This section determines the pressure for which CdPbS2 (P3m1) attains a minimum direct gap of 1.73 eV, to within 0.01 eV, using PBE calculations in PySCF. For this question, the available settings are 0, 1.5, 3 and 4.5 GPa. Runs at any setting in between cannot be made.

At 1.5 GPa, the first run gives a value of 1.77 eV. This is too high, and a single run does not show which way the setting should move, so a second run is made at 3 GPa. It gives 1.73 eV. This is close enough to the target to end the search, which took two runs in total.